Pressure needed for the target density of Y (hcp)

Using PBE in GPAW, we search for the pressure at which the density of Y (hcp) equals 4.9 g/cm³ within 0.1 g/cm³. Only the settings 0, 1, 2 and 4 GPa are available for runs.

Starting at 0 GPa gives 4.5 g/cm³. The value so far is too low. Since pressure raises the density, the next run used 2 GPa, which gave 4.7 g/cm³.

A straight line through the last two results meets the target at about 4.0 GPa, so we run at the nearest available setting, 4 GPa, and get 4.9 g/cm³. The result meets the target of 4.9 g/cm³ within tolerance, and the search is complete.